Search over biaxial strain in the (010) plane for a target mean nearest-neighbour distance in Sr2SnS4 (Ama2)

Calculations with MACE-MPA-0 in MACE 0.3.16 were run to find the biaxial strain in the (010) plane that brought the mean nearest-neighbour distance of Sr2SnS4 (Ama2) to 2.577 Å within 0.002 Å. Runs were possible only at -2.4, -1.2, 0, +1.2 and +2.4 %.

Run one was done at 0 % and gave 2.567 Å. It was known that stretching a crystal usually moves its atoms apart. As the current value was too low, the search moved to +1.2 %, which gave 2.577 Å. That value lay within the tolerance, and the search was closed.